The share of Al replaced by Ga at which the density of ScAl2 (cubic Laves) attains 3.146 g/cm³, to within 0.100 g/cm³, is to be determined. For this purpose, calculations are carried out with PET-OMAD-S using UPET. The settings open to calculation are restricted to 0, 25, 50, 75 and 100 %.

A value of 5.291 g/cm³ results from the first run, at 75 %. The result lies above the target, and one run does not indicate the direction of change. A second run is therefore made at 100 %, giving 6.006 g/cm³. The value moved away from the target. A run on the other side, at 25 %, follows and yields 3.820 g/cm³. From a straight line through the two most recent results, the target is expected at about 2 %. At 0 %, the closest setting available, 3.083 g/cm³ is obtained. With this result the target of 3.146 g/cm³ is reached within the tolerance, and the search is ended.

The complete set of runs discussed above is given in the table that follows, arranged in the order of execution.

| share replaced (%) | density (g/cm³) |
|---|---|
| 75 | 5.291 |
| 100 | 6.006 |
| 25 | 3.820 |
| 0 | 3.083 |